Determination of the pressure that gives Hg2TeO3 (Pma2) a specified lattice parameter a

This memo describes a search for the pressure at which Hg2TeO3 (Pma2) has a lattice parameter a of 11.23 Å, with a tolerance of 0.01 Å. The calculations use r2SCAN+D3(BJ) in VASP 6.6.1. Only the following settings can be evaluated: 0, 0.5, 1, 1.5 and 2 GPa.

The search begins at 0 GPa, which gives 11.28 Å.

With the result too high, the next setting is chosen on the side indicated by physics: pressure usually shortens the lattice parameters. The run at 0.5 GPa returns 11.23 Å.

The result agrees with the target of 11.23 Å within the tolerance, so no further runs are needed.